### Finding the pressure that gives NbV2WSi8 (Pmmm) the wanted mean nearest-neighbour distance

We want the pressure at which NbV2WSi8 (Pmmm) has a mean nearest-neighbour distance of 2.5457 Å, to within 0.0040 Å. To find it we run PET-OMat-S in UPET 0.3.1 at several settings. The setup allows runs at 0, 2, 4 and 8 GPa and at nothing in between.

Our first setting is 0 GPa. It gives 2.5758 Å. The current result is too high. It helps to recall that pressure usually brings the atoms closer together. Following that, we moved to 4 GPa, with a result of 2.5558 Å. Since the last step fell short, the next setting is 8 GPa, beyond it. It yields 2.5380 Å. The search ends without a match. The target of 2.5457 Å lies between the results for 4 GPa and 8 GPa, which are neighbouring settings, but neither result is within the tolerance. The closer one is 8 GPa, with 2.5380 Å. A straight line between the two results reaches the target at about 6.3 GPa.

To keep the record complete, every run described above appears in the table below, earliest first.

\begin{tabular}{lr}
\hline
pressure (GPa) & mean nearest-neighbour distance (Å) \\
\hline
0 & 2.5758 \\
4 & 2.5558 \\
8 & 2.5380 \\
\hline
\end{tabular}